Consider 11 crystals of two elements. Using PBEsol in the unnamed code, we calculate the maximum zone-centre phonon frequency without LO shift candidate by candidate until one reaches 226 cm⁻¹ within 20 cm⁻¹.

For each candidate, the mean nearest-neighbour distance has been calculated before, and we gather these values in the table below.

```json
[
  {"candidate": "LaMg", "structure": "CsCl type", "mean nearest-neighbour distance (Å)": 3.383},
  {"candidate": "TaMo", "structure": "CsCl type", "mean nearest-neighbour distance (Å)": 2.767},
  {"candidate": "NiO", "structure": "P4_2/mmc", "mean nearest-neighbour distance (Å)": 1.862},
  {"candidate": "Th3Na", "structure": "Cu3Au type", "mean nearest-neighbour distance (Å)": 3.501},
  {"candidate": "CuRh", "structure": "WC type", "mean nearest-neighbour distance (Å)": 2.609},
  {"candidate": "TlCl", "structure": "rock salt", "mean nearest-neighbour distance (Å)": 3.167},
  {"candidate": "HgSn2", "structure": "fluorite", "mean nearest-neighbour distance (Å)": 3.013},
  {"candidate": "SnC", "structure": "P3m1", "mean nearest-neighbour distance (Å)": 2.178},
  {"candidate": "CaTe", "structure": "NiAs type", "mean nearest-neighbour distance (Å)": 3.161},
  {"candidate": "SnO2", "structure": "C2/m", "mean nearest-neighbour distance (Å)": 1.996},
  {"candidate": "CeAl4", "structure": "I4/mmm", "mean nearest-neighbour distance (Å)": 2.689}
]
```

Earlier results for crystals of two elements show that mean nearest-neighbour distance and maximum zone-centre phonon frequency without LO shift mostly move in opposite directions, so that a larger mean nearest-neighbour distance tends to go with a smaller value of maximum zone-centre phonon frequency without LO shift. We use this to guide the choice among the candidates.

For HgSn2, our first candidate, the result is 92 cm⁻¹. This is too low, so we turn to a crystal with a smaller mean nearest-neighbour distance: CeAl4, whose mean nearest-neighbour distance is 2.689 Å. It gives 404 cm⁻¹. Joining the last two results by a straight line, we expect the target near a mean nearest-neighbour distance of 2.874 Å. The closest remaining candidate is TaMo, at 2.767 Å, which yields 229 cm⁻¹. The result meets the condition, so this is the crystal sought, found after three runs.